**Tuning the birefringence of MgO (rock salt) by varying the strain along [111] under uniaxial stress**

Here it is shown how the strain along [111] under uniaxial stress can be found at which the birefringence of MgO (rock salt) equals 0.0098 to within 0.0008. Each run is a calculation with PBEsol in VASP 6.6.1. For this question, the settings at which runs can be carried out are 0, +1, +2 and +3 %, and no others.

The search is started at 0 %, where 0.0000 is obtained. A value that is too low was found at the first setting, which lies at the edge of the available range. All remaining candidates are on one side of it. +1 % is therefore chosen, and the result is 0.0050.

If a straight line is drawn through the last two results, the target is reached at about +2.0 %. The run is made at the nearest available setting, +2 %, and gives 0.0101. The result is close enough to the target, 0.0098, and no further runs are needed. In total, three runs were made.

In the following table, the runs are shown in the sequence in which they were made.

```
strain (%)  birefringence, extraordinary less ordinary index
0                                                     0.0000
1                                                     0.0050
2                                                     0.0101
```